The search covers 12 films with (110) faces that contain nitrogen for a surface energy of 0.952 J/m², within 0.080 J/m². Each candidate is run separately with PBEsol in Quantum ESPRESSO 7.5.

Each candidate's mean nearest-neighbour distance, taken from earlier calculations:

| candidate | crystal structure | film | mean nearest-neighbour distance (Å) |
|---|---|---|---|
| Y2Sc2InN5(110) | I4mm | 9.4 Å | 2.225 |
| ZrN(110) | rock salt | 8.1 Å | 2.170 |
| Ge2N2O(110) | Cmc2_1 | 14.8 Å | 1.782 |
| SrLi4N2(110) | I4_1/amd | 5.4 Å | 1.969 |
| AlN(110) | zinc blende | 6.2 Å | 1.825 |
| TiNbCN(110) | P4/mmm | 8.7 Å | 2.075 |
| GaN(110) | zinc blende | 8.0 Å | 1.902 |
| V2N(110) | I4_1/amd | 7.0 Å | 1.900 |
| Y2ScInN4(110) | P4mm | 4.7 Å | 2.218 |
| Y2Sc3N5(110) | I4/mmm | 4.7 Å | 2.162 |
| LaTaN2O(110) | Fmmm | 8.4 Å | 2.061 |
| TaNO(110) | P2_1/c | 10.5 Å | 1.988 |

Among films with (110) faces that contain nitrogen, those whose mean nearest-neighbour distance is larger have mostly shown a lower surface energy in earlier results. The search uses this as a guide.

TiNbCN(110) comes first. Its surface energy is 1.575 J/m². The result is too high. Next comes Y2ScInN4(110), whose mean nearest-neighbour distance is larger (2.218 Å). It gives 0.997 J/m². This crystal fits the target, so the search stops here.